# Finding the biaxial strain in the (001) plane that gives Ba2NbFeO6 (P4/mmm) the wanted density

This section looks for the biaxial strain in the (001) plane that brings the density of Ba2NbFeO6 (P4/mmm) to 6.230 g/cm³ within 0.010 g/cm³. Each run is a PET-OMat-S calculation in UPET. The settings we are able to run are -2, -1, 0 and +1 %, and no others.

At 0 %, our first calculation gives 6.167 g/cm³. We know that stretching a crystal usually lowers its density. With the current value too low, that points towards -1 %, and the run there gives 6.236 g/cm³. That falls within the tolerance, so the search is finished. For the record, interpolation between runs gives about -0.91 % for exactly 6.230 g/cm³.